**Tuning the strain along [001] under uniaxial stress to reach a chosen volume per atom for TaC (rock salt)**

The exercise asked at which strain along [001] under uniaxial stress the volume per atom of TaC (rock salt) reached 11.386 Å³, within 0.010 Å³. Calculations with r2SCAN in the unnamed plane-wave code were used to answer it. Runs could be carried out only at 0, +1.2, +2.4 and +3.6 %, so the search was restricted to these settings.

We began at 0 % and obtained 11.107 Å³. The result so far was too low. Since stretching a crystal usually gives it more volume, the next run used +2.4 %, which gave 11.286 Å³. The linear estimate from the last two runs was about +3.7 %. The closest setting available was +3.6 %, and it gave 11.384 Å³. This was within the tolerance of the target, and the search ended after three runs.

The runs, in the order in which they were made, were as follows.

| strain (%) | volume per atom (Å³) |
|---|---|
| 0 | 11.107 |
| 2.4 | 11.286 |
| 3.6 | 11.384 |